The task here is to find the pressure that brings the lattice parameter a of BaCaHf2O6 (I-42m) to 5.6899 Å, with a tolerance of 0.0030 Å. The answer comes from calculations with PBEsol using the unnamed code. Calculations are available only at the following settings: 0, 1.5, 3 and 4.5 GPa.

At 3 GPa, the first calculation gives 5.6695 Å. The value so far is too low. Since pressure usually shortens the lattice parameters, the next setting should lie on the side this indicates, so we try 1.5 GPa. It gives 5.6895 Å. This is within the tolerance of the target, so the search ends here.